We look for the biaxial strain in the (001) plane that brings the volume per atom of BaSrRu2O6 (Amm2) to 13.346 Å³, within 0.030 Å³, calculating each setting with MACE-MPA-0 in MACE 0.3.16. The settings available for the runs are -2.4, -1.2, 0, +1.2 and +2.4 %, and no others.

At -1.2 %, the first result is 13.034 Å³. The current value is too low. From physics, stretching a crystal usually gives it more volume. That points us to 0 %, and the run gives 13.192 Å³.

Following a straight line through the two latest results, the target should lie near +1.2 %. The run at +1.2 %, the nearest setting, gives 13.352 Å³. That result is close enough to the target of 13.346 Å³, and we stop after three runs.